For Bi2Sb2Te3Se3 (Cm), which biaxial strain in the (001) plane gives a density of 7.249 g/cm³, within 0.020 g/cm³? Each run is a PBE+D3(BJ) calculation in VASP. The set of possible settings is fixed. It consists of -3, -1.5, 0, +1.5 and +3 %.

A first calculation at 0 % yields 7.131 g/cm³. Because stretching a crystal usually lowers its density and the current value is too low, the next setting to try is −1.5 %. This yields 7.246 g/cm³. The result is close enough to the target 7.249 g/cm³. No further run is needed.